### Crystals that contain gadolinium: picking one by its maximum atomic spin moment

Our task is to find, among 11 crystals that contain gadolinium, a crystal with a maximum atomic spin moment of 7.24 μB, within 0.01 μB. Each candidate gets its own PBEsol calculation in the unnamed plane-wave code. The table below collects the volume per atom of each candidate, as earlier calculations give it.

| candidate | structure | volume per atom (Å³) |
|---|---|---|
| LaGdY10 | Cm | 31.538 |
| Gd3GaO6 | Cm | 14.828 |
| Gd2I2NCl | P-4m2 | 25.816 |
| GdYGe2 | Amm2 | 22.328 |
| GdScCuO4 | Cmcm | 11.610 |
| LaGdCuO4 | Cmmm | 13.238 |
| GdBi | rock salt | 31.203 |
| Gd3GaO6 | R3 | 13.350 |
| GdGa3O6 | R3 | 10.730 |
| Gd2TiCoO6 | Fm-3m | 10.798 |
| GdFe3 | R-3m | 14.218 |

Earlier results for crystals that contain gadolinium show that those with a larger volume per atom mostly have a larger maximum atomic spin moment. We use that to pick which candidate to try. First up is Gd3GaO6 (R3). It comes out at 6.86 μB. The result is below the target, so we go for a larger volume per atom. With LaGdY10, at 31.538 Å³, we get 7.24 μB. This crystal meets 7.24 μB, and we need to look no further.